Film height of VWS4 (single layer) as a function of biaxial strain in its plane

Calculations with PBE in SIESTA 5.4.2 are used to find the biaxial strain in its plane at which VWS4 (single layer) attains a film height of 3.037 Å, to within 0.006 Å. Runs can be carried out at -3, -1.5, 0, +1.5 and +3 %, and at no other setting.

A first calculation at -3 % yields 3.136 Å. The value from the first run, made at the end of the available range, is too high. The search accordingly moves to the settings that remain on one side, beginning with -1.5 %, which gives 3.101 Å.

Following a straight line through the two latest results leads to about +1.2 %. The nearest setting, +1.5 %, produces 3.041 Å. The run at +1.5 % gives 3.041 Å, which meets the target of 3.037 Å. The search required three runs.